The task is to find, among 9 crystals of space group Cmc2_1, one with a density of 3.854 g/cm³ to within 0.090 g/cm³. Candidates are calculated one by one with PBEsol in VASP.

The mean atomic mass of each candidate is already known and is listed below.

| candidate | mean atomic mass (u) |
|---|---|
| MgCu2O3 | 33.23 |
| Cd2HgTe3 | 134.70 |
| GeSnSe2 | 87.32 |
| Mg3Hf2O7 | 45.16 |
| Ba2PbAs2 | 126.34 |
| Ba2PbBi2 | 179.96 |
| Mg2AsN3 | 27.59 |
| Ba2PbSb2 | 145.08 |
| MgGeO2 | 32.23 |

Earlier results for crystals of space group Cmc2_1 show that those with a higher mean atomic mass mostly have a higher density. This guides the choice of candidate.

The first candidate is Ba2PbAs2, with a density of 6.303 g/cm³. The result exceeds the target. The next candidate is therefore Mg2AsN3, whose mean atomic mass is lower at 27.59 u, and it yields 3.796 g/cm³. With the target of 3.854 g/cm³ met within the tolerance, the search ends here, after two runs, with this crystal.